## Finding a crystal with a specified elastic constant C12 among crystals that contain tantalum

An elastic constant C12 of 140.22 GPa, with a tolerance of 6.00 GPa, is to be found among 11 crystals that contain tantalum. Each candidate is calculated separately with PBE in VASP 6.6.1. Earlier calculations provide formation energy for all candidates, as summarised below.

| candidate | structure | formation energy (eV/atom) |
|---|---|---|
| LiTaRu2 | Heusler | -0.18 |
| TaNi2Ru | P4/mmm | -0.32 |
| TaAlWMo | F-43m | 0.07 |
| TaNiSi | half-Heusler | -0.33 |
| TaAsO5 | P4/nmm | -2.00 |
| Ta2Ag | CdI2 type | 0.39 |
| TaNb2AlW4 | P4/mmm | 0.05 |
| Ba2Ta2O7 | Fd-3m | -2.92 |
| NaLiTa2O6 | P4/mmm | -2.62 |
| TaFe3 | Fm-3m | -0.11 |
| TaP | WC type | -0.94 |

Earlier results for crystals that contain tantalum indicate that those with a higher formation energy mostly have a higher elastic constant C12, and the choice was guided by this.

The search begins with TaNi2Ru. Its elastic constant C12 comes out as 215.32 GPa. This is too high, so a crystal with a lower formation energy is taken next: TaAsO5, with a formation energy of -2.00 eV/atom. It gives 56.24 GPa. A linear estimate from the last two results places the target near a formation energy of -1.11 eV/atom. The closest remaining candidate is TaP, at -0.94 eV/atom, which gives 116.73 GPa. Taking the last two results as a straight line, the target corresponds to a formation energy of roughly -0.53 eV/atom. TaNiSi (-0.33 eV/atom) is the nearest remaining candidate, and 142.01 GPa is obtained for it. With the target of 140.22 GPa matched within tolerance, the search ends at this crystal after four runs.